The task is to find the pressure that brings the lattice parameter a of TaNbO5 (C2/m) to 7.7531 Å within 0.0030 Å. To this end, calculations were performed with CHGNet 0.3.0 in the chgnet package. The runs are restricted to 0, 1.5, 3 and 6 GPa, and no other settings are available.

The initial run was made at 0 GPa and produced 7.8159 Å. It is established that pressure usually shortens the lattice parameters. Given that the value so far is too high, the next setting to examine is 1.5 GPa, and its result is 7.7966 Å. A linear estimate from the last two results places the target at about 4.9 GPa. The run was made at 6 GPa, the closest setting available, and yielded 7.7516 Å. This lies within the tolerance of the target, and the search is concluded after three runs.